Using B3LYP in the unnamed code, we calculate the band gap of 11 crystals that contain barium, one at a time, until we find one at 2.77 eV within 0.20 eV. For the geometry, we relied on structures that had already been relaxed with r2SCAN. For every candidate, the mean atomic mass is known in advance and listed below.

```json
[
  {"candidate": "Ba3Zr2SnO9", "structure": "Cmmm", "mean atomic mass (u)": 57.14},
  {"candidate": "BaSr2Zr2SnO9", "structure": "Cmmm", "mean atomic mass (u)": 50.51},
  {"candidate": "Ba2TiSnO6", "structure": "P4/mmm", "mean atomic mass (u)": 53.72},
  {"candidate": "BaWO4", "structure": "I4_1/a", "mean atomic mass (u)": 64.19},
  {"candidate": "BaWS4", "structure": "I4_1/a", "mean atomic mass (u)": 74.90},
  {"candidate": "BaZnF4", "structure": "Cmc2_1", "mean atomic mass (u)": 46.45},
  {"candidate": "Ba2ZrTiO6", "structure": "P4/mmm", "mean atomic mass (u)": 50.97},
  {"candidate": "BaWSe4", "structure": "I4_1/a", "mean atomic mass (u)": 106.18},
  {"candidate": "Ba2HfTiO6", "structure": "P4/mmm", "mean atomic mass (u)": 59.70},
  {"candidate": "Ba2SrZr2SnO9", "structure": "Cmmm", "mean atomic mass (u)": 53.83},
  {"candidate": "BaSnS2", "structure": "P2_1/c", "mean atomic mass (u)": 80.04}
]
```

Earlier results for crystals that contain barium show that those with a higher mean atomic mass mostly have a smaller band gap. We use this to guide the choice among the candidates.

First up is BaSr2Zr2SnO9. Its band gap is 5.73 eV. The value lies above the target, so we turn to BaWS4, whose mean atomic mass of 74.90 u is higher. It comes out at 2.71 eV. This is the crystal that meets the target, found after two runs.